The question is which biaxial strain in the (010) plane brings the volume per atom of ZnHg2Te3 (Imm2) to 31.943 Å³, within 0.050 Å³. It is answered with LDA in CP2K. Values are available at -0.75, 0, +0.75 and +1.5 %. Other settings have no entries.

At 0 %, the first run gives 31.552 Å³. So far the result is too low. We know that stretching a crystal usually gives it more volume. This points to +1.5 %, which gives 32.079 Å³. Since the target lies between the runs at 0 % and +1.5 %, we try +0.75 %. The result is 31.806 Å³. No setting meets the target. +0.75 % and +1.5 % are neighbours, and the target of 31.943 Å³ lies between their results. Neither result is within the tolerance. The closest is +1.5 %, with 32.079 Å³. A straight line between the two results reaches 31.943 Å³ at about +1.13 %.